Selecting among crystals that contain silicon by density

Which of 10 crystals that contain silicon has a density of 3.9 g/cm³, within 0.2 g/cm³? The candidates were calculated one at a time with vdW-DF3-opt2 in Quantum ESPRESSO to answer this.

The following table gives the known mean atomic mass of each candidate.

```
candidate             mean atomic mass (u)
HfSiC2 (Pmc2_1)                      57.65
Mg2Si (antifluorite)                 25.56
Si5SnN8 (I-4)                        26.51
Cd2SiO4 (I4/mmm)                     45.27
SiS2 (CdI2 type)                     30.74
ZnSiSbP (I2_12_12_1)                 61.55
Si7Ge (R-3m)                         33.65
Ga2CdSiAs4 (I-42m)                   72.45
HfMoSi (Fmmm)                       100.84
Si5GeN8 (I-4)                        23.22
```

For crystals that contain silicon, previous results indicate that the density is mostly higher when the mean atomic mass is higher, and the search made use of this.

1. Starting with ZnSiSbP, the calculation yields 4.4 g/cm³.
2. Since the result lies above the target, the next candidate has a lower mean atomic mass. It is HfSiC2, at 57.65 u, and it gives 7.5 g/cm³.
3. With HfSiC2, the value moves away from the target rather than toward it, so the mean atomic mass cannot be the whole story. The search therefore continues. To bring the value down, the search moves to a lower mean atomic mass and takes Si5GeN8 (23.22 u), which gives 3.9 g/cm³.

The value is close enough to 3.9 g/cm³ to identify this crystal as the one sought, after three runs.